### Identifying a crystal with a specified maximum zone-centre phonon frequency without LO shift among crystals of space group Pa-3

The aim is to find which of 12 crystals of space group Pa-3 has a maximum zone-centre phonon frequency without LO shift of 911.1 cm⁻¹, within 30.0 cm⁻¹. The maximum zone-centre phonon frequency without LO shift is calculated for one candidate at a time with r2SCAN in VASP 6.6.1. For each candidate, the volume per atom is already known from earlier calculations and is shown in the table.

| candidate | volume per atom (Å³) |
|---|---|
| MgO2 | 9.4 |
| AuSb2 | 25.4 |
| GaSb2 | 26.5 |
| PtAs2 | 18.1 |
| PtSb2 | 22.9 |
| RuS2 | 14.9 |
| FeS2 | 13.1 |
| HgO2 | 13.9 |
| PdAs2 | 18.3 |
| OsS2 | 15.0 |
| CdO2 | 12.6 |
| NiAs2 | 15.8 |

Among crystals of space group Pa-3, a larger volume per atom has mostly gone together with a lower maximum zone-centre phonon frequency without LO shift in earlier results, and the choice was made accordingly.

Starting with HgO2, the calculated maximum zone-centre phonon frequency without LO shift is 812.5 cm⁻¹. The value is below the target, and CdO2, with a smaller volume per atom of 12.6 Å³, is tried next. It gives 874.9 cm⁻¹. Since the value is too low, the next candidate should have a smaller volume per atom. MgO2 (9.4 Å³) is chosen and gives 909.9 cm⁻¹. This crystal is therefore the one that was looked for.